This section determines, by PBEsol calculations in Quantum ESPRESSO, the thickness of a film with (11-20) faces that brings the minimum direct gap of ZnCdO2 (R3m) to 0.88 eV within 0.02 eV. The set of permitted settings is restricted to 5, 6.7, 8.4 and 10.1 Å.

A first calculation at 10.1 Å returns 0.67 eV. An extreme setting was used first and gave a value below the target. The search is thus confined to the settings on the opposite side, of which 6.7 Å is taken next. It yields 0.88 eV. The tolerance is met, and no further runs are needed. The search took two runs.